We ask at which biaxial strain in the (11-20) plane the band gap of K3I2Cl (P-3m1) reaches 3.61 eV, within 0.01 eV, and answer this with PBEsol calculations in GPAW. All calculations start from crystal structures that were first relaxed with r2SCAN. Calculations are available only at the following settings: -2.4, -1.2, 0, +1.2 and +2.4 %.

We begin at 0 %, where the calculation yields 3.57 eV. The value lies below the target. Since one run alone cannot show the direction, we try +2.4 % next and obtain 3.42 eV.

A linear estimate from the last two results places the target near -0.6 %. We therefore run at -1.2 %, the closest available setting, and obtain 3.59 eV. The change was in the right direction but too small, so we go on to -2.4 % and obtain 3.61 eV. This meets the target of 3.61 eV within the tolerance, which concludes the search after four runs.